For NbNi3 (Pmmn), I searched for the biaxial strain in the (010) plane that brings the density to 9.15 g/cm³ ± 0.02 g/cm³. All runs used r2SCAN in VASP 6.6.1. The available settings are limited to -1.2, 0, +1.2 and +2.4 %, and I have no runs at any other value.

I began with a run at 0 %, which gave 9.28 g/cm³. The last value was too high. Because stretching a crystal usually lowers its density, I chose +1.2 % for the next run, and it gave 9.14 g/cm³.

The result lies within the tolerance of the target, so no further runs are needed. By interpolation between the runs, the value would equal 9.15 g/cm³ at about +1.11 %.